Among 13 crystals of space group P6_3mc, we seek one whose density is 5.64 g/cm³ within 0.20 g/cm³, calculating candidates one by one with MACE-MPA-0+D3(BJ) in MACE.

The table gives the known mean atomic mass of every candidate.

| candidate | mean atomic mass (u) |
|---|---|
| PtO2 | 76 |
| BaMnO3 | 48 |
| GaTe | 99 |
| In4PN3 | 67 |
| ZnCdSe2 | 84 |
| BiTeCl | 124 |
| GaS | 51 |
| WSeS | 98 |
| GaSe | 74 |
| CdS | 72 |
| GaIn3N4 | 59 |
| SnSiO4 | 35 |
| WTeS | 114 |

Earlier results for crystals of space group P6_3mc show that those with a higher mean atomic mass mostly have a higher density, and this guides the choice of candidates. Calculation starts with In4PN3, whose density comes out at 6.26 g/cm³. Since the result exceeds the target, the next choice is GaIn3N4, whose mean atomic mass of 59 u is lower. It yields 6.70 g/cm³. GaIn3N4 does not follow the rule of thumb, since its result lies further from the target. Factors besides the mean atomic mass play a part, and the search continues. A value that is too high calls for a lower mean atomic mass, so BaMnO3, whose mean atomic mass is 48 u, is calculated next, giving 5.60 g/cm³. This is the crystal sought, and the search ends.